**The biaxial strain in the (001) plane that gives GaB2N3 (Imm2) a chosen band gap**

At which biaxial strain in the (001) plane does the band gap of GaB2N3 (Imm2) reach 2.902 eV? A deviation of 0.003 eV is allowed. The runs use PBEsol in SIESTA. The settings at which a calculation may be performed are restricted to -1.6, -0.8, 0, +0.8 and +1.6 %.

Start at 0 %. The result is 2.807 eV. This is too low. One run does not show which way to go. So the second run is at +1.6 %. It gives 2.912 eV. The results at 0 % and +1.6 % bracket the target. A run at +0.8 % lies in between. It gives 2.904 eV. The value is close enough to the target. No further runs are needed.